The aim was to identify, among 11 crystals of two elements, a crystal whose mean nearest-neighbour distance equals 2.381 Å to within 0.030 Å. Calculations at the PBEsol level were run with VASP 6.6.1 for one candidate at a time. The table below gives the previously known mean atomic mass of each candidate.

```json
[
  {"candidate": "CaPd5 (P6/mmm)", "mean atomic mass (u)": 95},
  {"candidate": "MgTe2 (P6_3/mmc)", "mean atomic mass (u)": 93},
  {"candidate": "Si3Ge (P2_1/m)", "mean atomic mass (u)": 39},
  {"candidate": "Al5Ni2 (I4/mmm)", "mean atomic mass (u)": 36},
  {"candidate": "LiAg (P-3m1)", "mean atomic mass (u)": 57},
  {"candidate": "TmCd (CsCl type)", "mean atomic mass (u)": 141},
  {"candidate": "TiB (P4/mmm)", "mean atomic mass (u)": 29},
  {"candidate": "Ru3Mo (P-6m2)", "mean atomic mass (u)": 100},
  {"candidate": "TbSe (rock salt)", "mean atomic mass (u)": 119},
  {"candidate": "NbS (I4_1md)", "mean atomic mass (u)": 62},
  {"candidate": "SrIn3 (Cu3Au type)", "mean atomic mass (u)": 108}
]
```

Since, for crystals of two elements, a higher mean atomic mass has mostly been accompanied by a larger mean nearest-neighbour distance in earlier results, candidates are chosen with this in view.

CaPd5 was calculated first, yielding a mean nearest-neighbour distance of 2.708 Å. Since the last result was too high, a candidate with a lower mean atomic mass was taken. For LiAg (57 u), 2.777 Å was obtained. For LiAg, the deviation from the target increased, in contradiction to the rule of thumb. Factors other than the mean atomic mass must contribute, and further candidates were considered. A result above the target was obtained, so TiB was selected, having a lower mean atomic mass of 29 u. The calculation gave 2.405 Å. The target of 2.381 Å is thus met within the tolerance, and the search is concluded after three runs.